Volume per atom of LaN (rock salt) as a function of share of La replaced by Y, and where it meets the target

Using MACE-MPA-0 in MACE 0.3.16, I looked for the share of La replaced by Y that brings the volume per atom of LaN (rock salt) to 15.8 Å³, to within 0.2 Å³. Keep in mind that we can run it at 0, 25, 50, 75 and 100 %, and at no other setting.

The first run was at 50 %, with a result of 16.9 Å³. That is too high, and from one run alone it isn't clear which way to go, so the second run was at 75 %. It gave 15.9 Å³. This result is close enough to 15.8 Å³, so no further runs are needed. The search took two runs in total.